**Search among films that contain manganese for a given net spin moment per atom**

Question: which of the 8 films that contain manganese has a net spin moment per atom of 1.21 μB, within 0.04 μB? The net spin moment per atom is calculated with BLYP in SIESTA 5.4.2, one candidate at a time. The geometries used here come from a relaxation with PBEsol. Values of density of states near the Fermi level from earlier calculations are as follows.

| candidate | crystal structure | film | DOS within 0.2 eV of the Fermi level (states/eV per atom) |
|---|---|---|---|
| MnTe2(001) | Pa-3 | 6.3 Å | 0.47 |
| MnFe3NiPt(110) | P4mm | 5.4 Å | 1.15 |
| MnSi(001) | P2_13 | 4.5 Å | 0.64 |
| MnCoSi(100) | Pnma | 11.2 Å | 0.69 |
| Mn2CoNi(110) | P4/mmm | 6.1 Å | 1.12 |
| MnFe6(100) | C2/m | 13.1 Å | 1.06 |
| V2MnFe(110) | P4/mmm | 8.0 Å | 0.88 |
| MnCoNiPd(110) | Pmm2 | 8.5 Å | 0.93 |

Earlier results for films that contain manganese show that those with a higher density of states near the Fermi level mostly have a larger net spin moment per atom. This guides the choice among the candidates.

1. For MnTe2(001), the first candidate, the net spin moment per atom is 1.03 μB.
2. Below the target, so the choice moves to a higher density of states near the Fermi level. MnSi(001) (0.64 states/eV per atom) gives 1.06 μB.
3. Too low, so a crystal with a higher density of states near the Fermi level is next: MnCoSi(100), with density of states near the Fermi level 0.69 states/eV per atom. It gives 1.21 μB.

This meets the target of 1.21 μB, so the search ends with this crystal.